Here we look for a crystal among 16 crystals that contain phosphorus with a density of 4.21 g/cm³, within 0.10 g/cm³, calculating the density with PET-OMAD-S in UPET 0.3.1 candidate by candidate.

Below is the mean atomic mass of each candidate, known beforehand.

| candidate | mean atomic mass (u) |
|---|---|
| Si4GeSnP8 (Pm) | 39.4 |
| AlGa3P2N2 (I4/mmm) | 40.8 |
| LuAlP2 (P3m1) | 66.0 |
| Ga3PN2 (P3m1) | 44.7 |
| AlGaTlP3 (Imm2) | 65.7 |
| In4SbP3 (P-43m) | 84.2 |
| SbP (R3m) | 76.4 |
| GaAuAsP (R3m) | 93.1 |
| MgHfP2 (R-3m) | 66.2 |
| Al3GaSb3P (Amm2) | 68.4 |
| Al4SbP3 (R3m) | 40.3 |
| Al3Ga3Sb5P (P3m1) | 77.5 |
| Sc4SbP3 (Pm-3m) | 49.3 |
| GaInSbP (Pmm2) | 84.3 |
| AlGa2SbP4 (Amm2) | 51.5 |
| Ga5Bi3P2 (Imm2) | 103.8 |

In earlier results for crystals that contain phosphorus, the ones with a higher mean atomic mass mostly had a higher density as well. This serves as a guide for the search. First up is In4SbP3, with a result of 5.09 g/cm³. Too high. Moving to a lower mean atomic mass, the next choice is Al3GaSb3P (68.4 u), which yields 4.25 g/cm³. That is close enough to 4.21 g/cm³, which makes this the crystal the search was after.